**Biaxial strain in the (001) plane as a control on the volume per atom of Pt (fcc)**

The task: find the biaxial strain in the (001) plane at which Pt (fcc) has a volume per atom of 15.57 Å³, within 0.01 Å³. We calculate with PBE in CP2K. Here the calculation accepts only a few settings, namely -0.8, 0, +0.8 and +1.6 %.

The first run, at 0 %, gives 15.66 Å³. So far the result is too high. We know that stretching a crystal usually gives it more volume. This points us to -0.8 %, and the run there gives 15.57 Å³. We are now within the tolerance, so no further run is needed. The search takes two runs in total.